# Looking for the right band gap among crystals of space group I-4

In this exercise, we search 15 crystals of space group I-4 for one with a band gap of 8.2 eV, to within 0.2 eV. Each candidate is calculated separately with PBE0@PBE in GPAW 26.7.0. The structures used here come from an earlier relaxation with PBE.

Before starting, here is the mean atomic mass of every candidate:

| candidate | mean atomic mass (u) |
|---|---|
| Al2GaBN4 | 23.82 |
| HfSnSe4 | 102.18 |
| Ba2WMoO8 | 56.87 |
| Hf5SiN8 | 73.76 |
| AlGaAg2S4 | 55.09 |
| ZrHfSiGeO8 | 41.54 |
| AlGa4As5 | 68.05 |
| AlGaAg2Te4 | 102.86 |
| AlPO4 | 20.33 |
| ZnAg2SiSe4 | 78.14 |
| SiGeS4 | 38.16 |
| SiGeO4 | 27.45 |
| ZrSi5N8 | 24.55 |
| SrCaZrHfO6 | 49.34 |
| Al2CdTe4 | 96.68 |

Earlier results tell us something useful here: among crystals of space group I-4, the band gap is mostly smaller when the mean atomic mass is higher. The choice of candidates follows this trend.

We start with AlGaAg2Te4. Its band gap is 2.0 eV.

Too low. Next is AlPO4, whose mean atomic mass is lower, at 20.33 u. Its result is 8.2 eV.

The result is within the tolerance, and this crystal is the one the search was after.